The question is which of 17 crystals that contain vanadium has a maximum atomic spin moment of 1.89 μB, within 0.04 μB. We calculate the maximum atomic spin moment with PBE+D3(BJ) in the unnamed plane-wave code, one candidate at a time. We can start from what earlier calculations tell us, namely the volume per atom of each candidate:

<table>
<tr><th>candidate</th><th>volume per atom (Å³)</th></tr>
<tr><td>VTe2 (CdI2 type)</td><td>23.48</td></tr>
<tr><td>VW3Se8 (P3m1)</td><td>19.76</td></tr>
<tr><td>V2Te2SeS (P3m1)</td><td>20.79</td></tr>
<tr><td>Ta3VTe8 (P3m1)</td><td>24.95</td></tr>
<tr><td>V3ReS8 (Pmm2)</td><td>16.47</td></tr>
<tr><td>VMoTe2S2 (P3m1)</td><td>20.40</td></tr>
<tr><td>V2TeS3 (P3m1)</td><td>18.14</td></tr>
<tr><td>VSn2Se2S4 (P3m1)</td><td>21.63</td></tr>
<tr><td>VSnTe4 (P3m1)</td><td>27.66</td></tr>
<tr><td>ScVCl6 (P-31m)</td><td>25.13</td></tr>
<tr><td>VSnS4 (P3m1)</td><td>19.89</td></tr>
<tr><td>Zr3VSe7S (P3m1)</td><td>22.55</td></tr>
<tr><td>VGaSe2S2 (P-6m2)</td><td>18.51</td></tr>
<tr><td>VPtSe4 (P2/m)</td><td>20.04</td></tr>
<tr><td>ScVI6 (P-31m)</td><td>35.60</td></tr>
<tr><td>VReSeS3 (P3m1)</td><td>16.90</td></tr>
<tr><td>VPtSe4 (P-3m1)</td><td>20.03</td></tr>
</table>

Among crystals that contain vanadium, a larger volume per atom has mostly gone with a larger maximum atomic spin moment in earlier results, so we can use the volume per atom as a guide.

1. For the first run we take VSnTe4 and get 1.61 μB.
2. Since that's too low, we look for a larger volume per atom. For ScVI6 the volume per atom is 35.60 Å³, and the result is 1.87 μB.

That meets the target of 1.89 μB within the tolerance, so this crystal is the answer. The search took two runs.